Screening crystals of three elements for a target minimum direct gap

Among 12 crystals of three elements, we seek one with a minimum direct gap of 3.38 eV (within 0.10 eV). Candidates are calculated singly, with r2SCAN0 in VASP 6.6.1, until one meets this. All structures had first been relaxed with PBEsol, and the calculations were then done on them. The mean atomic mass is already known for every candidate and is listed in the table below.

| candidate | structure | mean atomic mass (u) |
|---|---|---|
| SrHfO3 | cubic perovskite | 62.82 |
| LiGaO2 | Pna2_1 | 27.17 |
| Al2AsP | R3m | 39.96 |
| Ta2Zn2O7 | Fd-3m | 54.97 |
| SnSiO4 | F-43m | 35.13 |
| MgCdS2 | P3m1 | 50.21 |
| ScTaO4 | P-4m2 | 48.32 |
| SrMg2As2 | P-3m1 | 57.21 |
| MgCdTe2 | P3m1 | 97.98 |
| MgCdSe2 | P3m1 | 73.66 |
| TiGeO4 | F-43m | 30.75 |
| GaIn3N4 | P-43m | 58.78 |

Within crystals of three elements, earlier calculations suggest that a higher mean atomic mass usually comes with a smaller minimum direct gap. That tendency guides which candidate is tried next.

We start with MgCdTe2. Its minimum direct gap is 3.15 eV.

The result is below the target. We therefore move to a lower mean atomic mass and take MgCdSe2 (73.66 u), which gives 3.35 eV.

This is the crystal that was sought, so the search stops after two runs.